### Finding the pressure at which LiTa2HO6 (R3) reaches a set density

Question: at which pressure does the density of LiTa2HO6 (R3) reach 8.22 g/cm³, within 0.04 g/cm³? I answer it with MACE-MPA-0 calculations in MACE 0.3.16. The settings available to me are 0, 5, 10 and 20 GPa, and no others.

Run 1, at 0 GPa, gives 7.78 g/cm³.

The last result is too low, and pressure raises the density. I therefore chose 10 GPa as the next setting. Result: 8.20 g/cm³. That is inside the tolerance, and I need no further runs.